# Finding the share of Na replaced by Li that gives NaYS2 (R-3m) a target lattice parameter a

Target: a lattice parameter a of 3.917 Å for NaYS2 (R-3m), within 0.004 Å. I vary the share of Na replaced by Li and calculate with PET-OMAD-S, using UPET. I have no settings other than 0, 33.3, 66.7 and 100 % to work with.

At 66.7 % the result is 3.894 Å. The value is too low, and one run gives no direction. Second run at 100 %: 3.862 Å. The last two points, joined by a straight line, put the target near 43 %. Closest available: 33.3 %. It gives 3.916 Å. That meets the target of 3.917 Å, and I end the search.